Which of 11 crystals of space group I-42m that contain selenium reaches a mean nearest-neighbour distance of 2.50 Å, within 0.01 Å? To answer this, I computed the mean nearest-neighbour distance of one candidate at a time with r2SCAN in VASP. The candidates and their known mean atomic masses are shown in the table below.

| candidate | mean atomic mass (u) |
|---|---|
| ZrCdCu2Se4 | 80.8 |
| CdCu2SiSe4 | 72.9 |
| Zn4Te3Se | 90.4 |
| AlCd2AgSe4 | 84.4 |
| CdCu2SnSe4 | 84.3 |
| CdCu2GeSe4 | 78.5 |
| Ag3AsSe4 | 89.3 |
| FeCu2SnSe4 | 77.2 |
| BeCu2SnSe4 | 71.3 |
| BaAg2GeSe4 | 92.7 |
| GaCu2AgSe4 | 77.6 |

For crystals of space group I-42m that contain selenium, previous results indicate that the mean nearest-neighbour distance is mostly larger when the mean atomic mass is higher. This guided my selection.

The search opened with Zn4Te3Se, which yielded 2.54 Å. This is too high, so I turned to a crystal with a lower mean atomic mass: AlCd2AgSe4, whose mean atomic mass is 84.4 u. It gave 2.50 Å. This crystal is therefore the one I was looking for.